This section determines the share of O replaced by Se at which the mean nearest-neighbour distance of Na2O (antifluorite) reaches 2.5103 Å, within 0.0300 Å, using PBEsol calculations in VASP. Runs can be carried out at 0, 25, 75 and 100 %, and at no other setting.

A first calculation at 0 % yields 2.3943 Å.

The value from the first run, made at the end of the available range, is too low. The search accordingly moves to the settings that remain on one side, beginning with 75 %, which gives 2.6840 Å.

A straight line through the last two runs reaches the target at about 30 %. The nearest available setting is 25 %, which gives 2.5155 Å.

The target of 2.5103 Å is thereby met within the tolerance, and the search ends after three runs.